BeCl2 (Ibam): adjusting strain along [001] under uniaxial stress to reach a set effective hole mass

Task: find the strain along [001] under uniaxial stress at which the effective hole mass of BeCl2 (Ibam) reaches 2.76 mₑ, within 0.01 mₑ. Calculations with r2SCAN+D3(BJ) in GPAW answer this. The available settings are 0, +1.5, +3 and +4.5 %, and nothing in between can be run.

A first calculation at 0 % returns 2.86 mₑ. Already at an end of the range, the first run gave a value that is too high. That leaves settings on one side only. Next is +3 %, which gives 2.63 mₑ. A straight line through the last two runs reaches the target near +1.3 %. The nearest available setting is +1.5 %, which gives 2.76 mₑ. This lies within the tolerance. Done in three runs.